At what strain along [100] under uniaxial stress is the uniaxial stress of VNiPt (Imm2) equal to 3.008 GPa, within 0.600 GPa? PBEsol calculations in VASP 6.6.1 give the answer. The search is limited to -2, -1, +1 and +2 %, as runs at other settings are not possible.

A run at −1 % yields −3.463 GPa. The current value is too low. It is known that more stretching needs more tensile stress. This points to +2 %, and the run there gives 4.983 GPa. A straight line through the two latest runs points to about +1.3 %. The run at +1 %, closest to it, gives 2.840 GPa. That result is close enough to 3.008 GPa. The search stops after three runs.